For TaNbAl6 (Cmmm), the biaxial strain in the (010) plane was sought at which the calculated density equals 6.12 g/cm³ within 0.01 g/cm³. All runs used MACE-MPA-0 in MACE. Only the settings -2.25, -1.5, -0.75 and 0 % were accessible in the calculations.

At 0 %, the initial value is 5.90 g/cm³.

Because stretching a crystal usually lowers its density, a result that is too low points to -0.75 % as the next setting. That run gives 5.97 g/cm³.

Joining the last two runs by a straight line gives an estimate of about -2.36 %, and the closest setting that can be used, -2.25 %, gives 6.12 g/cm³.

This lies within the tolerance, so the search ends here.